We looked for the pressure at which the lattice parameter b of TaInN2O (C2/m) comes to 7.7193 Å, give or take 0.0080 Å. All runs were done with PBEsol in VASP. Runs exist for 0, 3, 6 and 12 GPa and for no other settings.

Starting at 0 GPa, we get 7.8716 Å. So far the result is too high. We know that pressure usually shortens the lattice parameters, so the search moves to 3 GPa. That run gives 7.8255 Å. A linear estimate from the last two runs points to about 9.9 GPa. We use 12 GPa, the closest setting available, and get 7.7155 Å. It is within the tolerance, so the search is done after three runs.

To keep track, the runs above are listed again in the table, in the same order in which they were made.

| pressure (GPa) | b (Å) |
|---|---|
| 0 | 7.8716 |
| 3 | 7.8255 |
| 12 | 7.7155 |